**Finding the biaxial strain in the (0001) plane that gives In4SeSO4 (P-6m2) a set strain normal to the plane**

At which biaxial strain in the (0001) plane does the strain normal to the plane of In4SeSO4 (P-6m2) come to 1.052 %, within 0.100 %? We find out with PBEsol in VASP 6.6.1. Our data set gives results at -1, -0.5, +0.5 and +1 % only.

At +0.5 % the calculation gives -0.481 %. Here a crystal that is stretched in a plane usually gets thinner across it. Our result is too low, so -1 % is the sensible next step. It yields 0.991 %. This is close enough. We end the search here.